To pin down the pressure at which CaHfAl2O6 (Imm2) had a volume per atom of 9.90 Å³, within 0.03 Å³, a series of PBEsol runs was made in GPAW 26.7.0. Only a fixed set of settings was available for the simulations: 0, 3, 6, 9 and 12 GPa.

At 6 GPa, the starting point, the result was 9.67 Å³. The value so far was too low. Since pressure lowers the volume per atom, the next run used 3 GPa, which gave 9.81 Å³. A linear estimate from the last two runs put the target near 1.1 GPa, so the run was made at 0 GPa, the closest setting available. It gave 9.97 Å³. Neither of the two neighbouring settings, 0 GPa and 3 GPa, gave a result within the tolerance, even though 9.90 Å³ lay between their values. The best of them was 0 GPa, with 9.97 Å³. A straight line between the two results met the target at roughly 1.3 GPa.